# Finding the biaxial strain in the (001) plane that gives SiC7 (P-43m) a chosen band gap

We seek the biaxial strain in the (001) plane at which SiC7 (P-43m) has a band gap of 3.109 eV, to within 0.030 eV, and we use HSE06 in VASP to find it. We take the crystal structures from relaxations carried out beforehand with PBE. The setting must come from the list 0, +0.8, +1.6 and +2.4 %, as these are the only values at which a run is possible.

We begin at 0 % and obtain 3.746 eV.
An extreme setting starts the search, and its result exceeds the target. This leaves candidates on one side only. Among them, +1.6 % comes next and gives 3.315 eV.
A linear estimate from the last two runs places the target near +2.36 %. We run at +2.4 %, the closest available setting, and obtain 3.109 eV.
The value falls within the tolerance, which concludes the search.